For NbPtSnS6 (Cm), we search for the biaxial strain in the (010) plane that gives a volume per atom of 19.767 Å³, within 0.050 Å³, using PBE+D3(BJ) as implemented in VASP. We compute this quantity only at -2.4, -1.6, -0.8 and 0 %.

A first calculation at 0 % gives 19.860 Å³.

With the current value too high, we turn to -0.8 %, because stretching a crystal usually gives it more volume. This run yields 19.602 Å³. No setting meets the tolerance. The target of 19.767 Å³ lies between the results for the neighbouring settings -0.8 % and 0 %, but neither falls close enough. The closest is 0 %, with 19.860 Å³, and a straight line between the two results reaches the target at about -0.29 %.